# Which of the crystals that contain arsenic has the wanted minimum optical phonon frequency?

We have 9 crystals that contain arsenic. We look for one with a minimum optical phonon frequency of 54 cm⁻¹, within 3 cm⁻¹. Each candidate is calculated separately with SevenNet-l3i5, using SevenNet 0.13.0. Each candidate's bulk modulus is known from earlier calculations and is shown in the table.

| candidate | structure | bulk modulus (GPa) |
|---|---|---|
| Ru2SiAs | Heusler | 213 |
| Cr2AlAs | P2_1 | 152 |
| Cu4BiAs3S4 | Pm | 55 |
| Ga4In4As3P5 | Cm | 59 |
| In5Sb2As2P | Imm2 | 43 |
| Ga2InAsP2 | Cm | 61 |
| Ga6Sb3As2P | P31m | 48 |
| Al5Sb2As2P | Imm2 | 61 |
| Al2SbAs | P-4m2 | 58 |

To choose, we look at earlier results for crystals that contain arsenic. There, a higher minimum optical phonon frequency mostly goes with a higher bulk modulus.

For In5Sb2As2P, the first candidate, we get 32 cm⁻¹. Too low. We move to a higher bulk modulus and choose Ga2InAsP2 (61 GPa). This gives 83 cm⁻¹. By a linear estimate, the target needs a bulk modulus of about 51 GPa. The nearest crystal left is Ga6Sb3As2P, with 48 GPa. Its value is 59 cm⁻¹. Summary of the search. Lower bound on the bulk modulus: 43 GPa. Upper bound: 48 GPa. Both bounds follow from the results so far and the search rule. Untried candidates in this range: none. Closest result: Ga6Sb3As2P, with 59 cm⁻¹.